A target density among crystals that contain titanium

The task is to find, among 10 crystals that contain titanium, one with a density of 4.1 g/cm³, give or take 0.2 g/cm³. Each candidate is calculated in turn with PET-OMat-S in UPET.

Each candidate comes with a known mean atomic mass:

```
candidate  structure  mean atomic mass (u)
TiNbCo4         Pmma                    63
Ti2NbRu3      P4/mmm                    82
HfTi            C2/m                   113
ZrHf2TiO8      I-42m                    52
TiMo            R-3m                    72
Ti4Ta2CN       P-3m1                    72
TiCu         WC type                    56
TiNbAl2       I4/mmm                    49
Ti3S2            R32                    42
Ti2AlO4       spinel                    27
```

Past calculations on crystals that contain titanium point to a trend. A higher mean atomic mass mostly comes with a higher density. This guides the choice of candidates.

The first candidate is ZrHf2TiO8. Its density comes out at 7.7 g/cm³.

The result is too high. The next pick is Ti2AlO4, with a lower mean atomic mass of 27 u. It returns 4.2 g/cm³.

That result is close enough to the target of 4.1 g/cm³. The search ends with this crystal.